We seek, among 10 crystals that contain calcium, a crystal whose shear modulus is 20 GPa, to within 3 GPa. Candidates are calculated one after another with SevenNet-l3i5 in SevenNet.

Previous calculations supply the mean nearest-neighbour distance for all candidates. They are listed below.

| candidate | mean nearest-neighbour distance (Å) |
|---|---|
| Sr3Ca5 (I4/mmm) | 4.05 |
| Sr2CaHf3O9 (P4/mmm) | 2.23 |
| Ca2TaAlO6 (P4/mmm) | 2.05 |
| Ca3TiP2C (P-6m2) | 2.57 |
| Ca3MgO (Pm-3m) | 2.72 |
| Ca2In2O5 (I4/mmm) | 2.24 |
| CaSnBi2O6 (R-3) | 2.18 |
| Ca3ZnF8 (Cmmm) | 2.16 |
| BaCaHf2O6 (Pmm2) | 2.17 |
| SrCaSn2O6 (P4/mmm) | 2.21 |

Among crystals that contain calcium, a larger mean nearest-neighbour distance has in earlier results mostly gone together with a lower shear modulus. The search draws on this tendency.

Starting with Sr2CaHf3O9, we obtain 92 GPa.

This is too high, so a crystal with a larger mean nearest-neighbour distance comes next. It is Sr3Ca5, with a mean nearest-neighbour distance of 4.05 Å, and it gives 6 GPa.

The value lies below the target. A smaller mean nearest-neighbour distance is called for, and Ca3MgO, at 2.72 Å, gives 20 GPa.

With this result the target is met within the tolerance. This crystal is the answer, and the search took three runs.